Question: which of these 11 crystals that contain manganese reaches a maximum lasting d-shell moment of 3.716 μB, within 0.100 μB? We answer it with PBEsol+DMFT in w2dynamics, one candidate per run. Structure relaxation was a separate step. It used another method, r2SCAN. The calculations assume a paramagnet at 600 K.

Earlier calculations provide one more number per candidate, the maximum instantaneous d-shell moment. See the table.

\begin{tabular}{lrr}
\hline
candidate & structure & max. instantaneous moment of a d shell (μB) \\
\hline
Mn2Al & I4/mmm & 2.00 \\
MnPt2Sn & Heusler & 4.02 \\
Mn2Al & I4/mcm & 2.15 \\
MnCoRhGe & F-43m & 3.82 \\
MnFe7 & Fm-3m & 3.30 \\
Mn3Si & Fm-3m & 2.71 \\
MnNi3 & Cu3Au type & 3.63 \\
MnB2 & R-3m & 1.90 \\
La2MnGaO6 & R-3 & 3.92 \\
MnAlRe & I4mm & 1.93 \\
Mn3WO6 & R-3 & 4.84 \\
\hline
\end{tabular}

This rule holds for crystals that contain manganese in earlier results: if the maximum instantaneous d-shell moment is larger, the maximum lasting d-shell moment is mostly larger too. It guides the search.

For Mn2Al (I4/mmm), the first candidate, the maximum lasting d-shell moment is 0.357 μB. The result is too low. Next comes a crystal with a larger maximum instantaneous d-shell moment. We take MnPt2Sn (4.02 μB) and get 3.922 μB. A straight line through the last two results reaches the target at a maximum instantaneous d-shell moment of about 3.90 μB. The nearest remaining candidate is La2MnGaO6, with 3.92 μB. We get 3.839 μB. Too high. We move to a smaller maximum instantaneous d-shell moment and choose MnCoRhGe, whose maximum instantaneous d-shell moment is 3.82 μB. The result is 3.683 μB. This matches the target of 3.716 μB. The search ends here.